The aim was to identify which of 13 crystals of two elements had a density of 13.4 g/cm³ within 0.4 g/cm³. Candidates were calculated one after the other with PBEsol+D3(BJ) in VASP. The table below gives the known mean atomic mass of each candidate.

```
candidate    structure  mean atomic mass (u)
SiTe            P6/mmm                    78
Ga3Se       Cu3Au type                    72
YPt3        Cu3Au type                   169
MnO2             P-3m1                    29
TiC          rock salt                    30
AlP        zinc blende                    29
BAs        zinc blende                    43
HfC          rock salt                    95
NbSi         rock salt                    60
NaCl3            Pm-3n                    32
ScNb           WC type                    69
AlPt         CsCl type                   111
SiC        zinc blende                    20
```

Candidates were chosen according to earlier findings for crystals of two elements, in which a higher mean atomic mass mostly accompanied a higher density.

For AlP, calculated first, the density came out as 2.4 g/cm³.

The result fell short of the target, so a candidate with a higher mean atomic mass was calculated next. For AlPt, with 111 u, the result was 13.3 g/cm³.

This value fell within the tolerance, so the crystal was accepted and the search was concluded.